Objective: find the share of In replaced by Al at which the band gap of GaIn2As3 (Cc) reaches 2.1 eV, within 0.1 eV. Method: HSE06+D3(BJ) calculations in VASP. Before these calculations, all structures had been relaxed with PBEsol. Only the settings 0, 25, 50, 75 and 100 % can be run.

Run 1 at 25 %: 1.1 eV. The result is below the target. A second run at 50 % is needed to see which way to go, and it gives 1.5 eV. Correct direction, insufficient step. Next: 75 %. Result: 1.9 eV. The result moved toward the target but did not reach it, so the search continues to 100 %, which gives 2.1 eV. The target of 2.1 eV is met within tolerance, and the search stops here.